### A screen of crystals of four elements for a chosen mean nearest-neighbour distance

Calculations with PBE in CP2K, performed for one candidate at a time, were used to find which of 13 crystals of four elements has a mean nearest-neighbour distance of 2.46 Å, within 0.03 Å.

The table below lists the known mean atomic mass of each candidate.

```json
[
  {"candidate": "Ga2In2SbP3 (Cmm2)", "mean atomic mass (u)": 72.97},
  {"candidate": "KLiNb2S6 (R32)", "mean atomic mass (u)": 42.42},
  {"candidate": "Ba2TaBiO6 (R-3)", "mean atomic mass (u)": 76.06},
  {"candidate": "Al3Ga2InP6 (P31m)", "mean atomic mass (u)": 43.42},
  {"candidate": "GaIn3SbP3 (Pmm2)", "mean atomic mass (u)": 78.61},
  {"candidate": "Cs2SnPbCl6 (P4/mmm)", "mean atomic mass (u)": 80.44},
  {"candidate": "TiSi2Ge4Sn (P-42m)", "mean atomic mass (u)": 64.16},
  {"candidate": "LiNiSe2S2 (P2/m)", "mean atomic mass (u)": 47.95},
  {"candidate": "LiNiSO (P3m1)", "mean atomic mass (u)": 28.42},
  {"candidate": "Y2ScBiO6 (R3)", "mean atomic mass (u)": 52.77},
  {"candidate": "GeSnSb4Te8 (Cm)", "mean atomic mass (u)": 121.37},
  {"candidate": "TaNb4W8Mo (Amm2)", "mean atomic mass (u)": 151.37},
  {"candidate": "GeSnCO (R3m)", "mean atomic mass (u)": 54.84}
]
```

In earlier results for crystals of four elements, those with a higher mean atomic mass were mostly found to have a larger mean nearest-neighbour distance, and the candidates were selected accordingly.

With Ga2In2SbP3 as the first candidate, the mean nearest-neighbour distance is 2.51 Å. With the value above the target, we turned to TiSi2Ge4Sn, whose mean atomic mass is lower at 64.16 u, giving 2.48 Å. This crystal is therefore the one sought, and the search ended after two runs.